The question here is which of 10 crystals that contain nitrogen has a minimum direct gap of 4.86 eV, to within 0.20 eV. I calculated the minimum direct gap of the candidates one after another with HSE06@PBE, using GPAW. I took the crystal structures from earlier relaxations performed with LDA. The table below gives the known mean atomic mass of every candidate.

| candidate | structure | mean atomic mass (u) |
|---|---|---|
| Ge3N4 | P31c | 39 |
| GaN | wurtzite | 42 |
| AlBN2 | P-4m2 | 16 |
| AlGaIn6N8 | P3m1 | 56 |
| SiGeSnN4 | P2_1/m | 39 |
| Al5GaN6 | R3 | 24 |
| Al3InN4 | Pm-3m | 31 |
| Li2TaNbN4 | C2/m | 43 |
| Os2P2NCl | Pc | 82 |
| GaNO4 | P3_121 | 25 |

Among crystals that contain nitrogen, a higher mean atomic mass has in earlier calculations mostly gone together with a smaller minimum direct gap, and I relied on this to choose the next candidate.

My first calculation was for GaNO4, giving 6.54 eV. This is too high, so I turned to a crystal with a higher mean atomic mass: Li2TaNbN4, whose mean atomic mass is 43 u. It gave 2.15 eV. A linear estimate from the last two results places the target near a mean atomic mass of 32 u. The nearest remaining candidate is Al3InN4, with 31 u, which gave 4.73 eV. This matches the target of 4.86 eV within the tolerance, so the search ended here after three runs.